We look for the strain along [100] under uniaxial stress that brings the transverse strain of MnCuO2 (P-1) to 0.136 %, allowing a tolerance of 0.030 %. The calculations use r2SCAN in VASP. Calculations are available only at -1, -0.5, +0.5 and +1 %, so the answer has to be one of these settings.

The search opens with a run at +0.5 %, which gives −0.130 %. At present the result is too low. We know that a crystal that is stretched in one direction usually shrinks across it, and this points towards −0.5 %. That setting gives 0.137 %. This is within the tolerance, so the search ends here.